**Screening crystals that contain rubidium for a target mean nearest-neighbour distance**

Target: a mean nearest-neighbour distance of 2.21 Å, within 0.04 Å. Candidates: 12 crystals that contain rubidium. Method: r2SCAN in VASP 6.6.1, one candidate per run. For each candidate, the known mean atomic mass is given below.

| candidate | structure | mean atomic mass (u) |
|---|---|---|
| Rb2Au2I5Cl | Cm | 123.5 |
| RbKWCl6 | F-43m | 57.9 |
| RbAlC2O6 | R-3 | 23.2 |
| RbNiI3 | P6_3/mmc | 105.0 |
| RbZn2BBr2O3 | R32 | 48.3 |
| Rb3TeF | Pm-3m | 80.6 |
| CsRb3Au7Sn2 | R3m | 154.3 |
| RbMgBi | P4/nmm | 106.3 |
| RbNiF3 | cubic perovskite | 40.2 |
| RbWP2F | P4/mmm | 70.1 |
| Rb2TaNbO6 | P4/mmm | 54.1 |
| RbHgF3 | cubic perovskite | 68.6 |

For crystals that contain rubidium, mean atomic mass and mean nearest-neighbour distance mostly rise together in earlier results. A higher mean atomic mass therefore suggests a larger mean nearest-neighbour distance.

The first candidate is RbKWCl6. Its mean nearest-neighbour distance comes out at 2.62 Å. Since the value is too high, we try RbAlC2O6. Its mean atomic mass of 23.2 u is lower. The result is 1.51 Å. Linear estimate: a mean atomic mass of about 45.1 u. Nearest remaining candidate: RbZn2BBr2O3, at 48.3 u. Result: 1.96 Å. Since the value is too low, we try Rb2TaNbO6. Its mean atomic mass of 54.1 u is higher. The result is 2.19 Å. This is the crystal sought. In total, four runs were made.